Screening crystals of space group R3m that contain carbon for a required bulk modulus

Using PET-OMAD-S in UPET, we calculate the bulk modulus of 10 crystals of space group R3m that contain carbon one by one until we find a value within 7.00 GPa of 259.81 GPa.

The table below lists the volume per atom of each candidate, taken from earlier calculations.

| candidate | volume per atom (Å³) |
|---|---|
| Ti3VC2N2 | 9.316 |
| SiGePbC | 19.684 |
| Ge4SnPb4C | 28.285 |
| NbVBC | 10.345 |
| Zr3HfWC5 | 12.002 |
| Nb3VC2N2 | 10.283 |
| Ta3Al2Si2C3 | 12.706 |
| Si6SnC | 18.599 |
| Zr3VC2N2 | 11.312 |
| Hf3VC2N2 | 11.034 |

Among crystals of space group R3m that contain carbon, a larger volume per atom has mostly gone with a lower bulk modulus in earlier results, and this guides which candidate to try next.

The first candidate is Si6SnC, and its bulk modulus comes out at 95.03 GPa.

Too low. We move to a crystal with a smaller volume per atom, namely Ti3VC2N2 (9.316 Å³), which gives 261.69 GPa.

This crystal meets the target of 259.81 GPa within the tolerance, so it is the one we were looking for, found after two runs.